## GaSb (zinc blende): finding the right share of Ga replaced by Al for a target Debye temperature

So for GaSb (zinc blende), we're looking for the share of Ga replaced by Al where the Debye temperature comes out at 250.2 K, within 2.0 K. The runs are PBEsol, done in GPAW 26.7.0. We can't pick any setting we like. We can run at 0, 25, 50, 75 and 100 %, and only there.

We start at 75 %. That gives 274.8 K. The value is too high. To see which way it moves, we need a second run. At 25 % it's 262.2 K. The value moved toward the target but stopped short. So we try 0 %, further along. It gives 249.9 K. Close enough to 250.2 K. We can stop. For exactly 250.2 K, interpolation between the runs gives about 0.6 %.